The task is to find the pressure at which MgHgH3F (Amm2) has a lattice parameter b of 6.299 Å. A deviation of 0.020 Å is allowed. Each run uses MACE-MPA-0 in MACE. Only a fixed set of settings is available. These are 0, 2, 4 and 8 GPa.

We start at 2 GPa. The result is 6.418 Å.
The result so far is too high. We know that pressure usually shortens the lattice parameters. So the next run uses 8 GPa. It gives 6.118 Å.
By a straight line through the last two points, the target lies at about 4.4 GPa. We run at 4 GPa, the nearest setting. This gives 6.293 Å.
The result agrees with 6.299 Å within the tolerance. The search ends after three runs.